## Finding the strain along [001] under uniaxial stress that gives TaNb5N6 (Imm2) a chosen volume per atom

For TaNb5N6 (Imm2), the volume per atom should reach 10.92 Å³, within 0.01 Å³. The strain along [001] under uniaxial stress needed is found with SevenNet-0 in SevenNet 0.13.0. Calculations are available only at -3, -2, -1 and 0 %.

A first run at 0 % yields 11.07 Å³. −2 % comes next and gives 10.97 Å³. It was chosen because the value so far is too high and stretching a crystal usually gives it more volume.

Through the last two results, a straight line meets the target at about −3.0 %, so the next run is at −3 %. It gives 10.92 Å³. The result is within the tolerance, and no further run is needed.